### InS (R-3m): setting the ionisation energy by number of layers

The aim is to find the number of layers at which the ionisation energy of InS (R-3m) reaches 5.98 eV, to within 0.02 eV. Calculations with LDA in GPAW 26.7.0 are used for this. Structures come from an earlier relaxation with HSE06+D3. The choice of setting is confined to 1, 2, 3 and 4 layers.

First run: 6.34 eV at 1 layer.

The search began at one end of the range, where the value came out too high. Moving to the only side left, 3 layers gives 6.04 eV.

That moved towards the target but fell short. Going further, to 4 layers, gives 5.98 eV.

That is close enough to 5.98 eV, and the search finishes here.